### Tuning SnF4 (I4/mmm) to a chosen minimum direct gap by varying the number of layers

Our aim is a minimum direct gap of 3.38 eV for SnF4 (I4/mmm), within 0.04 eV. The setting to vary is the number of layers, and each run is an LDA calculation in CP2K 2026.2. Runs can be done at 1, 2, 3 and 4 layers, but not at any setting in between or beyond.

The first run, at 2 layers, gives 3.78 eV. Since the result is too high and the direction is not yet known, we make a second run at 1 layer. The result is 4.26 eV. That moved away from the target, so we turn around and try 3 layers, which gives 3.51 eV. Still short of the target in the same direction, we continue to 4 layers, which gives 3.40 eV. This lies within the tolerance, and we stop here after four runs.